### Finding among films that contain scandium a crystal with a target band gap

Out of 13 films that contain scandium, the aim was to find one with a band gap of 0.93 eV, allowing 0.10 eV. Candidates were calculated one after another with r2SCAN+D3(BJ)-ATM in the unnamed code.

Earlier calculations had given the mean nearest-neighbour distance for every candidate. These values are collected in the following table.

```
candidate	crystal structure	film	mean nearest-neighbour distance (Å)
Sc5As4Se(110)	I4/m	18.1 Å	2.639
Sc4InN5(110)	I4/mmm	9.1 Å	2.196
ScN(001)	rock salt	15.8 Å	2.209
YSc2N3(110)	–	9 Å, Y at the surface	2.212
Sc3InN4(110)	P4/mmm	6.8 Å	2.208
ScIn2Cu3O6(010)	C2/m	4.9 Å	1.873
YSc4AlN6(110)	–	9 Å, Al at the surface	2.113
ScVO4(001)	I4_1/a	10.6 Å	1.784
LaScO3(001)	Pnma	8.5 Å	2.117
Sc2TaNbO8(010)	Cmmm	3.5 Å	2.005
Sc6TeO12(11-20)	R-3	9.2 Å	1.962
YSc4InN6(110)	–	9 Å, In at the surface	2.227
ScHfTaO6(100)	P4_2nm	4.8 Å	1.912
```

For films that contain scandium, earlier results indicated that a larger mean nearest-neighbour distance mostly went with a smaller band gap. We used this to choose among the candidates.

The first candidate was Sc4InN5(110), whose band gap came out as 1.24 eV.

The last value exceeded the target, so YSc4InN6(110), with its larger mean nearest-neighbour distance of 2.227 Å, was calculated next, giving 0.87 eV.

With the value inside the tolerance around the target of 0.93 eV, this crystal was the answer, found after two runs.